The aim is to identify, among 11 crystals that contain strontium, one with a density of states near the Fermi level of 0.605 states/eV per atom (within 0.020 states/eV per atom), calculating candidates one after another with r2SCAN+rVV10 in VASP 6.6.1. All crystal structures were relaxed beforehand with PBE.

The table that follows gives the mean atomic mass of each candidate, known in advance.

```
candidate  structure  mean atomic mass (u)
SrSi            Cmcm                    58
SrCu2Sb2       P-4m2                    92
BaSrRu2O6     P4/mmm                    52
Sr2TiNbO6     P4/mmm                    41
Sr2TaSnO6       C2/m                    57
Sr2TaBiO6     P4/mmm                    66
SrAl2In2        Imm2                    74
SrZrGaSb        Amm2                    93
Sr2NbBiO6     P4/mmm                    57
Sr2NbSnO6       C2/m                    48
Sr3Mg2Zr3      P-4m2                    73
```

The choice of candidates was guided by earlier results for crystals that contain strontium, in which those with a higher mean atomic mass mostly show a higher density of states near the Fermi level.

The first candidate is SrAl2In2, with a calculated density of states near the Fermi level of 0.236 states/eV per atom. Since the value is below the target, the next choice is SrZrGaSb, whose mean atomic mass is higher at 93 u. The result is 0.593 states/eV per atom. This crystal is therefore the one sought, and the search ends here.